**Dependence of the elastic constant C12 of BP (zinc blende) on pressure**

At which pressure does BP (zinc blende) attain an elastic constant C12 of 99.09 GPa, within 3.00 GPa? The question was addressed by a series of PBEsol calculations in VASP 6.6.1. Runs can be carried out at 0, 5, 10 and 20 GPa and at no other settings.

At 0 GPa, the first calculation yielded 80.72 GPa. The first run was made at the extreme end of the available settings, and its result was too low. Only settings on one side therefore remain, and 10 GPa was taken next. It gave 113.66 GPa. Joining the last two results by a straight line puts the target at roughly 5.6 GPa. At 5 GPa, the nearest available setting, the result was 97.34 GPa. With this result inside the tolerance, the search was concluded after three runs.